It was to be determined which of 14 tellurium vacancies has a defect formation energy of 2.322 eV within 0.050 eV. Candidates were calculated one after the other using GPAW at the PBE+D3(BJ) level.

From earlier calculations, the following values of maximum shift of a host atom are available for the candidates.

| candidate | crystal structure | defect | max. shift of a host atom (Å) |
|---|---|---|---|
| GaTe | C2/m | Te vacancy (site 3 of 3), cell of 35 atoms | 0.70 |
| Ga8Te3Se3S2 | P3m1 | Te vacancy (site 1 of 3), cell of 47 atoms | 0.56 |
| WMoTeSe3 | P3m1 | Te vacancy, cell of 23 atoms | 0.10 |
| W2TeS3 | P3m1 | Te vacancy, cell of 23 atoms | 0.12 |
| TaNbTe4 | P-6m2 | Te vacancy (next to 3 Ta), cell of 23 atoms | 0.27 |
| WMoTeS3 | P3m1 | Te vacancy, cell of 23 atoms | 0.09 |
| HfTiTe4 | P-3m1 | Te vacancy (next to 3 Hf), cell of 23 atoms | 0.08 |
| Ga3InTe4 | P3m1 | Te vacancy (site 1 of 4), cell of 31 atoms | 0.38 |
| Ga4Te2SeS | P3m1 | Te vacancy (site 1 of 2), cell of 31 atoms | 0.31 |
| TaMoTeS3 | P3m1 | Te vacancy, cell of 23 atoms | 0.07 |
| WMoTe2S2 | P-6m2 | Te vacancy, −0.75% biaxial strain in the (0001) plane, cell of 23 atoms | 0.12 |
| W4Te3S5 | Pm | Te vacancy (site 1 of 3), cell of 23 atoms | 0.16 |
| Mo2TeSe3 | Pmm2 | Te vacancy, cell of 23 atoms | 0.11 |
| Zr2TeSeS2 | P3m1 | Te vacancy, cell of 23 atoms | 0.36 |

For tellurium vacancies, it was found earlier that the defect formation energy is mostly lower where the maximum shift of a host atom is larger. This trend is used in selecting candidates.

For the Te vacancy in W4Te3S5, calculated first, the result was 2.216 eV. A result below the target was obtained, so the Te vacancy in W2TeS3 was selected, having a smaller maximum shift of a host atom of 0.12 Å. The calculation gave 1.621 eV. Against expectation, the value for the Te vacancy in W2TeS3 lies further from the target. Evidently the maximum shift of a host atom does not determine the outcome alone. The search was continued. Since the last result was too low, a candidate with a smaller maximum shift of a host atom was taken. For the Te vacancy in HfTiTe4 (0.08 Å), 3.267 eV was obtained. A linear estimate from the last two results placed the target at a maximum shift of a host atom of about 0.10 Å. The nearest candidate left was the Te vacancy in WMoTeSe3 (0.10 Å), which gave 2.345 eV. This crystal meets the tolerance and is recorded as the result of the search, which required four runs.